For Hf2TiS6 (C2/m), we look for the biaxial strain in the (001) plane that brings the effective hole mass to 0.704 mₑ, to within 0.004 mₑ, using r2SCAN+D3(BJ) calculations in VASP. Runs can be done only at -2, -1, 0, +1 and +2 %, and at no other settings.

First up is -2 %, giving 0.314 mₑ. Run one used an extreme setting, and its value was too low. That leaves settings on one side only, and -1 % comes next, giving 0.325 mₑ. Still not far enough, although the direction was right. At +1 %, the result is 0.713 mₑ. One result is on each side of the target, at -1 % and +1 %. The run at 0 % in between comes out at 0.691 mₑ. The search ends without a match. The target of 0.704 mₑ falls between the results for the neighbouring settings 0 % and +1 %, and both miss the tolerance. +1 % comes closest with 0.713 mₑ. Interpolating linearly puts the target at roughly +0.6 %.